The biaxial strain in the (0001) plane is sought at which the volume per atom of Ti2O (CdI2 type) reaches 11.715 Å³, within 0.010 Å³. This is answered by calculations with LDA in CP2K. Only the settings 0, +0.5, +1 and +1.5 % are available for runs.

First, +0.5 % is tried. It gives 11.637 Å³. The present value is too low. The side to search is set by a known relation: stretching a crystal usually gives it more volume. Accordingly +1.5 % is used. It yields 11.784 Å³. The last two runs are joined by a straight line. It meets the target at about +1.03 %. At +1 %, the nearest setting, 11.710 Å³ is found. This lies within the tolerance of the target. The search is finished after three runs.